The target is a band gap of 2.25 eV, within 0.10 eV. The candidates are 11 crystals that contain tin. Each run uses WC in GPAW 26.7.0 on one candidate. These calculations start from structures relaxed with PBEsol.

The table below lists the known mean atomic mass of each candidate.

| candidate | structure | mean atomic mass (u) |
|---|---|---|
| Sn3PbSe4 | Pm-3m | 109.90 |
| Si3SnO8 | C2 | 27.58 |
| Mg4Si2GeSnN8 | P1 | 28.55 |
| HfRuSn2O6 | P4/mmm | 61.30 |
| Si3Sn3C2 | P3m1 | 58.05 |
| GeSn | zinc blende | 95.67 |
| Ca2TiSnO6 | I4/m | 34.27 |
| Sn2OF2 | P4_2/nmc | 58.28 |
| SnSiO4 | P2_1 | 35.13 |
| GeSnO4 | I-4m2 | 42.56 |
| Sc2ZnSnN4 | Pm | 41.25 |

The choice of candidates is guided by earlier results. For crystals that contain tin, those with a higher mean atomic mass mostly have a smaller band gap.

Si3Sn3C2 is calculated first. It gives 0.00 eV.

Too low a value calls for a lower mean atomic mass. The next candidate is Si3SnO8, at 27.58 u. The result is 3.56 eV.

By a straight line through the last two points, the target lies near a mean atomic mass of 38.79 u. Of the candidates left, Sc2ZnSnN4 is closest, with 41.25 u. It yields 0.79 eV.

The last two results define a straight line. It reaches the target at a mean atomic mass of about 34.04 u. Ca2TiSnO6 is nearest among those left, at 34.27 u, and it gives 3.17 eV.

A linear estimate gives about 36.97 u for the mean atomic mass. Among the remaining crystals, SnSiO4 at 35.13 u is nearest. It gives 2.45 eV.

The mean atomic mass of the wanted crystal is expected between 35.13 u and 41.25 u. This follows from the results so far and the rule used in the search. No untried candidate falls between these values. The search closes after five runs. The nearest result is that of SnSiO4, at 2.45 eV.